Calculations in SIESTA with vdW-DF are used here. They should find the thickness of a film with (010) faces at which Ta2WCN2 (Amm2) reaches a work function of 3.922 eV, within 0.010 eV. All structures come from an earlier relaxation with PBEsol. Only a limited set of settings is available. It consists of 4.4, 5.8, 7.3 and 8.8 Å.

At 7.3 Å, the first run gives 4.132 eV. Above target. To learn which way to move, a second run is made at 5.8 Å. It gives 4.096 eV. The change helped, but the target is not reached yet. Next is 4.4 Å, further along. It gives 3.920 eV. The result matches 3.922 eV within the tolerance. We stop here.